# Finding the biaxial strain in the (0001) plane at which GaCuS2 (R-3m) reaches a target mean nearest-neighbour distance

The question here is at which biaxial strain in the (0001) plane the mean nearest-neighbour distance of GaCuS2 (R-3m) reaches 2.4483 Å, within 0.0030 Å. Calculations with PBEsol in VASP are used to answer it. Only the settings -3, -1.5, 0, +1.5 and +3 % were available for the runs.

With 0 % as the first setting, the result is 2.4721 Å.

It is known that stretching a crystal usually moves its atoms apart. With the present value too high, the next run therefore uses -3 %, which yields 2.4485 Å. With this value inside the tolerance, the search is complete after two runs.